The task is to find a crystal among 12 crystals that contain oxygen whose band gap is 6.0 eV. A deviation of 0.2 eV is allowed. We calculate one candidate after another with PBEsol+D3(BJ) in GPAW 26.7.0. The table below lists the volume per atom of each candidate from earlier calculations.

```
candidate          volume per atom (Å³)
Al2O3 (R-3c)                      8.534
La2O3 (P-3m1)                    15.612
CdO (rock salt)                  12.582
B6O (R-3m)                        7.184
KGaTeO (Pmm2)                    24.249
MgZnO2 (P4/mmm)                   9.335
SrLiO2 (P4/mmm)                  12.789
AlHO2 (Pnnm)                      6.894
GaCuO2 (P6_3/mmc)                10.954
K2Ga2TeSO2 (Pmm2)                22.188
Mg3Zn3Se4O2 (R32)                18.752
ZnO (zinc blende)                11.577
```

Among crystals that contain oxygen, a larger volume per atom mostly goes with a smaller band gap. This is known from earlier results. It guides the choice of candidates. The first candidate is MgZnO2. Its band gap comes out as 1.7 eV. We are below the target. Next is AlHO2, with a smaller volume per atom of 6.894 Å³. Its result is 6.2 eV. The value agrees with 6.0 eV within the tolerance. So this crystal is the one we wanted.